Which of the films that contain lead has the wanted surface energy

We search 15 films that contain lead for a surface energy of 1.01 J/m², allowing 0.03 J/m². The candidates are calculated one after another with PET-OMAD-S, using UPET. From earlier calculations we know the mean nearest-neighbour distance of each candidate. These values are collected below.

| candidate | crystal structure | film | mean nearest-neighbour distance (Å) |
|---|---|---|---|
| NaAuPb(110) | Fmmm | 4.9 Å | 2.81 |
| WPb2(0001) | P6_222 | 5.1 Å | 2.78 |
| Ca2PbO4(010) | Pbam | 9.9 Å | 2.20 |
| GeSn2Pb3(11-20) | P3m1 | 9.5 Å | 2.82 |
| PbS(110) | rock salt | 8.3 Å | 2.73 |
| RhPbBi(010) | Ima2 | 13.4 Å | 2.77 |
| Pb5Se3S2(110) | C2/m | 8.2 Å | 2.75 |
| CdPbTe2(11-20) | R-3m | 4.4 Å | 2.84 |
| PdPb2(101) | I4/mcm | 8.9 Å | 2.82 |
| PtRhPb4(110) | Cmme | 10.1 Å | 2.77 |
| Pb2SeS(10-10) | R-3m | 6.1 Å | 2.75 |
| Sn2Pb3Te4Se(100) | I4mm | 8.9 Å | 2.97 |
| Pb3TeSeS(11-20) | P3m1 | 6.5 Å | 2.78 |
| Cd2Pb3Te5(100) | C2/m | 19.2 Å | 2.96 |
| LiCuPb(11-20) | P6_3/mmc | 9.3 Å | 2.71 |

Earlier results for films that contain lead show that those with a larger mean nearest-neighbour distance mostly have a lower surface energy. This guides the choice.

Our first choice is Sn2Pb3Te4Se(100), and its surface energy is 0.29 J/m². The value falls short of the target, which points to a crystal with a smaller mean nearest-neighbour distance. Ca2PbO4(010) has 2.20 Å, and its calculation gives 1.07 J/m². The value exceeds the target, which points to a crystal with a larger mean nearest-neighbour distance. LiCuPb(11-20) has 2.71 Å, and its calculation gives 0.66 J/m². We can now state the result of the search. Based on what has been computed and on the rule that directed the choices, the mean nearest-neighbour distance we are looking for lies between 2.20 Å and 2.71 Å. No untried candidate falls within these limits. The closest result remains that of Ca2PbO4(010), at 1.07 J/m².